### Volume per atom of NaCoO2 (R-3m) as a function of share of Co replaced by In

The target is a volume per atom of 12.5 Å³ for NaCoO2 (R-3m), to within 0.2 Å³. The setting varied is share of Co replaced by In, and each run uses PBEsol in VASP 6.6.1. Calculations are available only at the following settings: 0, 33.3, 66.7 and 100 %.

At 33.3 %, the starting point, the result is 10.4 Å³.

The result falls short of the target. To find the direction, a second run follows at 66.7 % and yields 11.4 Å³.

The direction was right but the step too small. At 100 %, further on, the result is 12.5 Å³.

With that, the result lies within the tolerance, and the search stops after three runs.